The density of Cu3Se2 (P-42_1m) should come to 6.786 g/cm³, within 0.009 g/cm³. I search over the biaxial strain in the (001) plane, with r2SCAN in VASP. I can only run the calculation at -3.6, -2.4, -1.2 and 0 %.

I begin with 0 % and get 6.671 g/cm³. Current result: too low. Because stretching a crystal usually lowers its density, the next setting is -2.4 %. It gives 6.790 g/cm³. This is close enough to 6.786 g/cm³. The search ends after two runs.